**Exercise: choosing from crystals that contain iron by net spin moment per atom**

The target was a net spin moment per atom of 2.048 μB, with a tolerance of 0.060 μB, and the candidates were 14 crystals that contain iron. Each run used r2SCAN in VASP 6.6.1 and covered a single candidate. The structures used here had first been relaxed with a different method, PBE. Earlier calculations had given the density of states near the Fermi level for every candidate. These values are collected in the following table.

```
candidate     structure  DOS within 0.2 eV of the Fermi level (states/eV per atom)
FeCu3Sb2           P4mm                                                       0.41
ZnFe2B2            Cmmm                                                       0.56
TiFeAs            P-62m                                                       0.48
Mn2Fe2N            Cmmm                                                       0.56
FeRu2Si         Heusler                                                       0.47
Fe2Co4SiPb         R-3m                                                       0.47
Fe2NiRu          P4/mmm                                                       0.94
FeGe             P6/mmm                                                       0.54
KFeSe2             C2/c                                                       0.31
MnFe4Ni3Pd2        P4mm                                                       0.68
FeIr3        Cu3Au type                                                       0.84
Fe2Si             P-3m1                                                       0.76
Fe2PdPt            P4mm                                                       0.54
Fe2MoB4            Immm                                                       0.42
```

Among crystals that contain iron, earlier results showed that the net spin moment per atom was mostly larger where the density of states near the Fermi level was higher. The search followed this trend.

For the first candidate, KFeSe2, the calculation gave 0.749 μB. The last value fell short of the target, so MnFe4Ni3Pd2, with its higher density of states near the Fermi level of 0.68 states/eV per atom, was calculated next, giving 1.879 μB. The linear estimate from the last two runs was a density of states near the Fermi level of about 0.74 states/eV per atom. Among the crystals left, Fe2Si, at 0.76 states/eV per atom, was nearest, and its calculation gave 1.135 μB. The calculation for Fe2Si moved the result away from the target. The rule of thumb had not held here, so density of states near the Fermi level could not be the whole story, and we went on. Since the value was below the target, the search moved to a higher density of states near the Fermi level with Fe2NiRu, at 0.94 states/eV per atom, which gave 2.084 μB. The result was within the tolerance of the target, which identified this crystal as the one sought.